Among 15 crystals that contain arsenic, we look for a band gap of 0.76 eV within 0.05 eV. Candidates are run one after another with revPBE+D3(BJ) in SIESTA 5.4.2.

Known values of the volume per atom, taken from earlier calculations, are given for all candidates in the table.

| candidate | volume per atom (Å³) |
|---|---|
| Mg4As2Te (P-6m2) | 29.13 |
| In4AsP3 (P-43m) | 26.31 |
| Al2InAs3 (P3m1) | 24.59 |
| Mg4As2S (P-6m2) | 25.79 |
| Ga3SbAsP (Imm2) | 23.93 |
| AlInSbAs (Pm) | 28.58 |
| In3SbAsP (Imm2) | 29.54 |
| Ga3AsP2 (P3m1) | 21.19 |
| In3AsP2 (P3m1) | 26.57 |
| Al2AsP (P-4m2) | 21.29 |
| In2AsP (P-4m2) | 27.05 |
| CaZn2As2 (P-3m1) | 20.23 |
| GaInAs2 (R3m) | 26.01 |
| InAs (zinc blende) | 28.63 |
| Al3AsP2 (P3m1) | 20.78 |

Among crystals that contain arsenic, a larger volume per atom has mostly gone with a smaller band gap in earlier results, and the search uses this as a guide.

1. For In4AsP3, the first candidate, the result is 0.60 eV.
2. Since the result falls short, the next pick has a smaller volume per atom: Al2InAs3 at 24.59 Å³, yielding 1.05 eV.
3. A straight line through the last two results puts the target at a volume per atom of about 25.70 Å³. Of the candidates left, Mg4As2S comes nearest with 25.79 Å³, and it gives 0.71 eV.

The search is therefore over: this crystal meets 0.76 eV.